Finding the pressure at which TiTa2NbO8 (Immm) has the wanted lattice parameter c

We want to find the pressure at which the lattice parameter c of TiTa2NbO8 (Immm) comes to 6.849 Å, to within 0.003 Å, using r2SCAN calculations in VASP. The setup allows runs at 0, 2, 4 and 6 GPa only, and nothing in between.

The first run, at 0 GPa, gives 6.869 Å.
Our current value was too high. Physics helps here: pressure usually shortens the lattice parameters. That fixes the side of the next setting, 2 GPa, and the run there gave 6.851 Å.
This lies close enough to the target value of 6.849 Å, so no further runs are needed.